To find out which biaxial strain in the (110) plane gives Ta6SiGe (Pm-3) an in-plane stress of −1.845 GPa, within 0.300 GPa, we carry out a series of SevenNet-0 calculations in SevenNet. Calculations are available only at the following settings: -1, -0.5, +0.5 and +1 %.

The search opens with a run at +1 %, which gives 2.509 GPa. The value so far is too high. Since more stretching needs more tensile stress, the next setting to try is −0.5 %, which gives −1.248 GPa. Since the last step helped but fell short, we take a further step to −1 %, which gives −2.528 GPa. Neither −1 % nor −0.5 % gives a result within the tolerance, although the target of −1.845 GPa lies between their results. Since they are neighbouring settings, there is nothing left to try. We report −0.5 % as the closest, with −1.248 GPa, and note that a straight line between the two results reaches the target near −0.73 %.